**A target elastic constant C44 among crystals of space group P4/mbm**

Which of 10 crystals of space group P4/mbm has an elastic constant C44 of 212.80 GPa, within 8.00 GPa? The elastic constant C44 is calculated with MACE-MPA-0 in MACE for one candidate at a time. The volume per atom of each candidate is known from earlier calculations and is listed below.

\begin{tabular}{lr}
\hline
candidate & volume per atom (Å³) \\
\hline
HfPbO3 & 14.23 \\
MgHfO3 & 12.37 \\
Cs3CuF5 & 23.79 \\
Ga3Ge2 & 19.68 \\
La2Cu2Ag & 23.75 \\
Al3Ge2 & 17.86 \\
MnCr2B2 & 8.83 \\
Hf2AlNi2 & 16.16 \\
Nb2MnB2 & 11.36 \\
SrHfO3 & 13.96 \\
\hline
\end{tabular}

For crystals of space group P4/mbm, earlier results indicate that the elastic constant C44 is mostly lower where the volume per atom is larger. The search uses this as a guide.

The search starts with La2Cu2Ag, which gives 24.74 GPa. Next, because the value is too low, comes MgHfO3, whose volume per atom of 12.37 Å³ is smaller. Its result is 18.79 GPa. For MgHfO3, the result moved away from the target, against the rule of thumb, so the volume per atom is evidently not all that counts. The search goes on. Since the result is too low, the next candidate has a smaller volume per atom. This is MnCr2B2, at 8.83 Å³, and it gives 227.37 GPa. Since the result is too high, the next candidate has a larger volume per atom. This is Nb2MnB2, at 11.36 Å³, and it gives 214.53 GPa. Since this is within the tolerance of the target value, this crystal is the one that was looked for, found after four runs.